# Screening crystals of space group R3m by maximum zone-centre phonon frequency without LO shift

The goal here is to find, among 15 crystals of space group R3m, a crystal with a maximum zone-centre phonon frequency without LO shift of 544.0 cm⁻¹, within 20.0 cm⁻¹. Each candidate is calculated separately with SevenNet-l3i5 in SevenNet 0.13.0.

The mean nearest-neighbour distance of each candidate is known from earlier calculations and is listed below.

| candidate | mean nearest-neighbour distance (Å) |
|---|---|
| MgZn3GeO6 | 1.982 |
| TiSi4C5 | 1.911 |
| AlIn4N5 | 2.097 |
| BaSrIN | 2.931 |
| AlGaIn2Sb4 | 2.754 |
| CdGeAsP | 2.436 |
| AlNiPtIr | 2.485 |
| Cs2HfI3Cl3 | 2.942 |
| Zn5Sn2SeS6 | 2.429 |
| InCuO2 | 2.080 |
| GaInFeO4 | 2.023 |
| Ti2VMo2N5 | 2.094 |
| Zn3Cd2Se2S3 | 2.438 |
| Mg2CuGeO4 | 2.118 |
| MnGaInO4 | 2.038 |

We can narrow the search with a trend seen in earlier results for crystals of space group R3m: those with a larger mean nearest-neighbour distance mostly have a lower maximum zone-centre phonon frequency without LO shift. The first candidate is TiSi4C5, with a maximum zone-centre phonon frequency without LO shift of 830.5 cm⁻¹. That is too high. Moving to a larger mean nearest-neighbour distance, we take AlNiPtIr, whose mean nearest-neighbour distance is 2.485 Å. Its result is 379.6 cm⁻¹. That is too low. Moving to a smaller mean nearest-neighbour distance, we take AlIn4N5, whose mean nearest-neighbour distance is 2.097 Å. Its result is 720.5 cm⁻¹. Since the result is above the target, we look for a larger mean nearest-neighbour distance. Zn3Cd2Se2S3, at 2.438 Å, gives 306.8 cm⁻¹. Since the result is below the target, we look for a smaller mean nearest-neighbour distance. Mg2CuGeO4, at 2.118 Å, gives 533.3 cm⁻¹. The search ends here, as this crystal matches what we were looking for.